To find a minimum direct gap of 1.5 eV, within 0.1 eV, among 10 crystals of four elements, we calculate the minimum direct gap of single candidates in turn, with r2SCAN in the unnamed plane-wave code.

For each candidate, the table lists the mean nearest-neighbour distance from earlier calculations.

```
candidate  structure  mean nearest-neighbour distance (Å)
Sr2TiPbO6     P4/mmm                               2.1446
YAlAsN          P3m1                               2.1200
BaZnAsF       P4/nmm                               2.6066
Sr4TaRhO8       C2/m                               2.1245
Zr2HfTiS8      P-4m2                               2.5042
LuAl2InO6     P4/mmm                               1.9794
LuAlGa2O6         Cm                               1.8601
Hf2SiSnO8       Immm                               1.9043
ZnPbTeSe        P3m1                               2.6877
In5AsP3N        Imm2                               2.4669
```

To choose the next candidate, we use a trend seen in earlier results for crystals of four elements: where the mean nearest-neighbour distance is larger, the minimum direct gap is mostly smaller.

1. We begin with In5AsP3N, for which the calculation gives 0.2 eV.
2. This is too low, so we turn to a crystal with a smaller mean nearest-neighbour distance: YAlAsN, whose mean nearest-neighbour distance is 2.1200 Å. It gives 2.7 eV.
3. The value lies above the target. Moving to a larger mean nearest-neighbour distance, we calculate Sr2TiPbO6, whose mean nearest-neighbour distance is 2.1446 Å, and get 1.5 eV.

This is the crystal we were looking for, and the search ends here after three runs.